We want the pressure at which KBiO2 (R-3m) has a band gap of 1.99 eV. A deviation of up to 0.01 eV is acceptable. The calculations use HSE06@PBE in GPAW 26.7.0. The geometries come from an earlier relaxation with PBE. Only the settings 0, 5, 10 and 15 GPa are open to us.

The first run, at 10 GPa, gives 1.96 eV. Too low so far. We cannot yet tell which way to move. The second run, at 0 GPa, yields 1.87 eV. Draw a straight line through the last two results. It meets the target near 13.3 GPa. We run the nearest setting, 15 GPa, and get 1.98 eV. This meets the target within the tolerance. The search took three runs.